At which strain along [010] under uniaxial stress does the density of WMo3S8 (Cm) come to 5.919 g/cm³, to within 0.007 g/cm³? Calculations with PBE+D3(BJ) in VASP are used to find out. Permitted settings for the runs: -2, -1, 0, +1 and +2 %.

At +1 %, the calculated value is 5.818 g/cm³. Stretching a crystal usually lowers its density, and the value so far is too low. The next run accordingly uses 0 % and yields 5.852 g/cm³. A straight line through the last two points meets the target at about -2.0 %, so the next run is at -2 %, the nearest available setting. It gives 5.921 g/cm³. The result is within the tolerance, so no further runs are needed. Total: three runs.